**Share of S replaced by Se needed to reach a target lattice parameter a in FeS (single layer)**

The task is to find the share of S replaced by Se at which FeS (single layer) has a lattice parameter a of 3.562 Å, to within 0.004 Å. The calculations use PBEsol in Quantum ESPRESSO. For this question, results exist at 0, 25, 50 and 100 % only.

At 100 %, the starting point, the result is 3.618 Å. The search began at one boundary of the settings, where the value proved too high. Moving to the only side left, it tries 50 % and finds 3.583 Å. A linear estimate from the last two results puts the target near 20 %. We run the closest available setting, 25 %, and obtain 3.564 Å. The value is within the tolerance, which completes the search after three runs.

The following table gathers the runs from the text above, kept in the order in which they were done.

| share replaced (%) | a (Å) |
|---|---|
| 100 | 3.618 |
| 50 | 3.583 |
| 25 | 3.564 |